Goal: find the strain along [100] under uniaxial stress that gives BaSrHf2O6 (Cmmm) a volume per atom of 13.92 Å³, to within 0.01 Å³. Method: PBEsol in Quantum ESPRESSO. Only -1.5, -0.75, 0, +0.75 and +1.5 % can be used as settings.

We start at 0 %. The result is 14.06 Å³. We try −1.5 % next, because the value is too high and stretching a crystal usually gives it more volume. The run gives 13.92 Å³. This meets the target. At −1.5 %, the value is 13.92 Å³. The search took two runs.